# Elastic constant C12 search among crystals of space group P4/mmm that contain copper

Search among 10 crystals of space group P4/mmm that contain copper for an elastic constant C12 of 152.9 GPa (tolerance 7.0 GPa). Each candidate run separately, PBEsol in GPAW.

Formation energy for each candidate, from earlier calculations:

| candidate | formation energy (eV/atom) |
|---|---|
| TaCo2Cu | -0.165 |
| Cu2RuMo | 0.283 |
| Al2CuRh | -0.645 |
| CsCuICl | -0.522 |
| Al2NiCu | -0.461 |
| CuPbO2 | -0.733 |
| Cu2PtW | 0.327 |
| TaCuIr2 | -0.390 |
| Cs2CuBiF6 | -2.193 |
| Al2CuIr | -0.564 |

Earlier results for crystals of space group P4/mmm that contain copper show that a higher formation energy mostly goes with a higher elastic constant C12. This guides the choice of candidates here.

Al2CuIr first. Result 134.8 GPa.

This is too low, so the next candidate has a higher formation energy: Al2NiCu, with -0.461 eV/atom. It gives 131.9 GPa.

Al2NiCu moved the result away from the target, against the rule of thumb. Formation energy does not decide alone. Search continues. To bring the result up, TaCo2Cu is calculated next, with a higher formation energy of -0.165 eV/atom. It gives 154.2 GPa.

That meets the target of 152.9 GPa, so this crystal is the one looked for. Stopped after three runs.